Matching a required volume per atom among crystals of space group P4/mmm

Which of 11 crystals of space group P4/mmm has a volume per atom of 28.853 Å³, within 0.700 Å³? The volume per atom is calculated with PBE in VASP 6.6.1 for one candidate at a time. Below, each candidate is listed with its mean atomic mass, which is already known.

\begin{tabular}{lr}
\hline
candidate & mean atomic mass (u) \\
\hline
SnPbSO2 & 77.99 \\
Sr2CoNiO5 & 41.43 \\
Fe4CoNi2Pt & 74.35 \\
Ca2TiPbO6 & 43.12 \\
Fe8Co7Pd & 60.36 \\
Al2CuAg & 56.34 \\
Ba2InAgO4 & 70.17 \\
Sr2TiBiSe6 & 90.59 \\
TiAl6Mo & 38.21 \\
HfNiSi2 & 73.34 \\
AgIr & 150.05 \\
\hline
\end{tabular}

The choice of candidates rests on earlier results for crystals of space group P4/mmm: in these, a higher mean atomic mass usually comes with a larger volume per atom.

For TiAl6Mo, the first candidate, the calculated volume per atom is 15.426 Å³. The result is too low. The next candidate therefore has a higher mean atomic mass: Sr2TiBiSe6, at 90.59 u, which gives 29.799 Å³. A straight line through the last two results suggests a mean atomic mass near 87.14 u. SnPbSO2, at 77.99 u, is the nearest remaining candidate and yields 17.597 Å³. After three runs, the search closes without a crystal of the required kind. The rule applied throughout, together with the values obtained, points to a mean atomic mass between 77.99 u and 90.59 u, yet no remaining candidate lies in that range. Of the computed crystals, Sr2TiBiSe6 comes nearest, with 29.799 Å³.